Finding the pressure that gives HfCo2Si2 (I4/mmm) a chosen lattice parameter c

Our task is to find the pressure at which HfCo2Si2 (I4/mmm) has a lattice parameter c of 9.351 Å, within 0.009 Å. Calculations with PET-MAD-S 1.6, run in UPET 0.3.1, will answer it. Only the settings 0, 4, 8, 12 and 16 GPa are open to calculation, and no values in between can be tried.

At 16 GPa, the starting point, the result is 9.326 Å.

So far the value is too low. Physics gives a clear hint here: pressure usually shortens the lattice parameters. Following that hint, we move to 8 GPa and obtain 9.413 Å.

The last two points, joined by a straight line, reach the target at about 13.7 GPa. At 12 GPa, the nearest setting, the result is 9.370 Å.

The target of 9.351 Å lies between the results for 12 GPa and 16 GPa, two neighbouring settings, but neither result is within the tolerance. The closer of the two is 12 GPa, with 9.370 Å. A straight line between the two results reaches the target at about 13.7 GPa.